Finding the right pressure for a chosen density in Mn3PtN (R-3m)

The question here is which pressure brings the density of Mn3PtN (R-3m) to 11.96 g/cm³, within 0.05 g/cm³. We answer it with PBEsol calculations in VASP. Only 0, 4, 8 and 16 GPa are available as settings for the runs.

A first calculation at 4 GPa yields 11.71 g/cm³. The value so far is too low. Since pressure raises the density, the next setting to try is 16 GPa, which gives 12.32 g/cm³. On a straight line through the last two points, the target sits at about 8.9 GPa. The closest setting available is 8 GPa, with a result of 11.95 g/cm³. This meets the target of 11.96 g/cm³ within the tolerance, so no further runs are needed. In all, the search took three runs.

The following table gathers the runs from start to finish, in the order they were made.

| pressure (GPa) | density (g/cm³) |
|---|---|
| 4 | 11.71 |
| 16 | 12.32 |
| 8 | 11.95 |